# Finding the strain along [100] under uniaxial stress that gives LiMoP2O8 (P2_1/c) a target volume per atom

Search for LiMoP2O8 (P2_1/c): at what strain along [100] under uniaxial stress is the volume per atom equal to 12.434 Å³, within 0.020 Å³? Each run is a CHGNet 0.3.0 calculation in the chgnet package. Runs are available only at -4.5, -3, -1.5 and 0 %.

First run: 0 %, giving 12.665 Å³.

Current value: too high. It is known that stretching a crystal usually gives it more volume. That points to -3 %, which gives 12.433 Å³.

That is close enough to 12.434 Å³. Search done after two runs.

Interpolating between the runs gives about -2.99 % for exactly 12.434 Å³.